Question: which of 10 crystals that contain magnesium reaches a mean nearest-neighbour distance of 2.2265 Å, within 0.0300 Å? Candidates are taken one by one and calculated with PBEsol in ABINIT 10.8.3.

Each candidate's mean atomic mass is known beforehand:

| candidate | structure | mean atomic mass (u) |
|---|---|---|
| CaMg2N2 | P-3m1 | 23 |
| CaMg2Bi2 | P-3m1 | 101 |
| MgPbSe2 | P3m1 | 97 |
| MgTe | R3m | 76 |
| Mg7ZnS8 | Cmmm | 31 |
| MgZrAl2O6 | P4/mmm | 27 |
| MgAlGaO4 | Imma | 26 |
| MgSnO2 | P-6m2 | 44 |
| Mg2Cd2SeS3 | P3m1 | 56 |
| NaMgAs | P4/nmm | 41 |

For crystals that contain magnesium, earlier results suggest that mean atomic mass and mean nearest-neighbour distance rise together: a higher mean atomic mass usually means a larger mean nearest-neighbour distance. This is how the candidates are chosen. The search begins with MgPbSe2, whose mean nearest-neighbour distance is 2.6617 Å. Since the value lies above the target, we take Mg2Cd2SeS3, whose mean atomic mass is lower at 56 u. Its result is 2.4981 Å. Above the target. Next is Mg7ZnS8, with a mean atomic mass of 31 u, which is lower. The calculation gives 2.5627 Å. The calculation for Mg7ZnS8 moved away from the target. The mean atomic mass does not decide everything, and the search continues from here. Since the value lies above the target, we take CaMg2N2, whose mean atomic mass is lower at 23 u. Its result is 2.2084 Å. CaMg2N2 comes out at 2.2084 Å, close enough to 2.2265 Å. In total four runs were needed.